Adjusting the pressure to set the transverse speed of sound of LiI (rock salt)

The question was at which pressure the transverse speed of sound of LiI (rock salt) would reach 2.00 km/s, within 0.02 km/s. Calculations with PET-OMAD-S in UPET were used to answer it. Only the settings 0, 1.5, 3 and 6 GPa were open to calculation.

Starting at 3 GPa, the calculation gave 2.10 km/s. The value was too high. Since one run alone did not indicate the direction, a second one followed at 0 GPa, giving 1.86 km/s. A straight line through the two most recent runs met the target at roughly 1.7 GPa. Since 1.5 GPa was the nearest available setting, it was taken next. It gave 2.00 km/s. The result at 1.5 GPa, 2.00 km/s, was close enough to 2.00 km/s, and the search stopped there.

The following table gathers all the runs in the order in which they were made.

```
pressure (GPa)  transverse speed of sound (km/s)
3                                           2.10
0                                           1.86
1.5                                         2.00
```